Crystals of two elements screened by minimum direct gap

This experiment searches 9 crystals of two elements for a minimum direct gap of 3.94 eV, with a tolerance of 0.10 eV. The minimum direct gap of each candidate is obtained separately with TASK in VASP. Structural relaxation preceded these calculations and was done with r2SCAN. For each candidate the mean atomic mass is known in advance. The table gives these values.

```
candidate,structure,mean atomic mass (u)
SiSe2,P3_221,62.01
Nb2O5,Pmmn,37.97
CN,Pnnm,13.01
ZnO,R3m,40.69
GaN,P4_2/mnm,41.87
CaF2,P-62m,26.02
ZnSe,P6_3mc,72.18
SnO2,rutile,50.24
ZnO,wurtzite,40.69
```

Earlier work on crystals of two elements shows that a higher mean atomic mass is mostly found together with a smaller minimum direct gap, and this is used to direct the search. Candidate 1: ZnSe. Result: 2.89 eV. Below target. Next: SiSe2, lower mean atomic mass (62.01 u). Result: 2.81 eV. Against the rule of thumb, SiSe2 lies further from the target than before. The mean atomic mass evidently does not decide the matter alone, and the search goes on. Since the value lies below the target, GaN is chosen for its lower mean atomic mass of 41.87 u. Its result is 3.04 eV. The result falls short of the target. The next candidate therefore has a lower mean atomic mass: Nb2O5 (37.97 u), which gives 3.92 eV. This crystal is therefore the one sought, and no further candidates are examined.